**Selecting from crystals of space group P-3m1 that contain antimony by elastic constant C33**

Which of 10 crystals of space group P-3m1 that contain antimony has an elastic constant C33 of 155.6 GPa, within 4.0 GPa? We calculate the elastic constant C33 candidate by candidate with PET-OMAD-S in UPET 0.3.1.

We take the mean nearest-neighbour distance of each candidate from earlier calculations and collect it in the table below.

```
candidate,mean nearest-neighbour distance (Å)
BaCd2Sb2,2.9922
SrCd2Sb2,2.9553
CaBe2Sb2,2.6134
NiCuSb2,2.5666
ZrCu2Sb2,2.5847
CaCd2Sb2,2.9261
CuPdSb2,2.6721
CaMg2Sb2,2.9136
In6Sb5P,2.9407
SrZn2Sb2,2.8048
```

Among crystals of space group P-3m1 that contain antimony, a larger mean nearest-neighbour distance has mostly gone together with a lower elastic constant C33 in earlier results, and the search makes use of this.

We begin with CaMg2Sb2 and find 65.1 GPa. The result lies below the target. We move to a smaller mean nearest-neighbour distance and choose ZrCu2Sb2 (2.5847 Å), which yields 62.9 GPa. With ZrCu2Sb2 we move away from the target despite its mean nearest-neighbour distance. We keep searching. To raise the result, we pick NiCuSb2, whose mean nearest-neighbour distance is smaller at 2.5666 Å. The calculation gives 152.9 GPa. That is within the tolerance, so the search has found its crystal.